For GaAs (zinc blende), we search for the share of As replaced by P that brings the shear modulus to 35 GPa. A result within 1 GPa counts as a match. The method is GFN1-xTB, and the program is tblite. Only the following settings are possible for the runs: 0, 25, 50 and 75 %.

The first result, at 50 %, is 32 GPa.

This is below the target. We cannot yet tell which way to move. A second run at 75 % gives 35 GPa. This is within the tolerance of the target, so the search ends.